**Progress on screening crystals of three elements by mean nearest-neighbour distance**

Among 12 crystals of three elements, we are looking for a mean nearest-neighbour distance of 2.8781 Å, within 0.0300 Å, calculating one candidate after another with PBE in GPAW.

The table gives the known mean atomic mass of each candidate.

```
candidate,mean atomic mass (u)
MgZr11Si8 (P4/m),63
ZrNbC2 (R-3m),52
Ni2SiGe (Pm),55
Li2TaTe2 (P-4m2),90
MnAlFe2 (Heusler),48
Rb2TiCl6 (Fm-3m),48
CaMgTe4 (P2_1/c),96
GeSnO4 (F-43m),43
Cu3Ag3Sn2 (Pmm2),94
MgRuSb2 (R3m),92
Ca3PbO (Pm-3m),69
RuWO4 (Cmmm),58
```

We lean on earlier results for crystals of three elements, in which a higher mean atomic mass mostly goes together with a larger mean nearest-neighbour distance.

1. Starting with MgZr11Si8, we get a mean nearest-neighbour distance of 2.6385 Å.
2. That is too low, so we moved to a crystal with a higher mean atomic mass: Ca3PbO, at 69 u. It gives 2.6407 Å.
3. To bring the value up to the target, we chose a crystal with a higher mean atomic mass, namely Li2TaTe2 at 90 u. The result is 2.7766 Å.
4. The value is too low, so we went for CaMgTe4, which has a higher mean atomic mass of 96 u. It gives 2.8795 Å.

With that, we have found the crystal we wanted, and no further candidates need checking.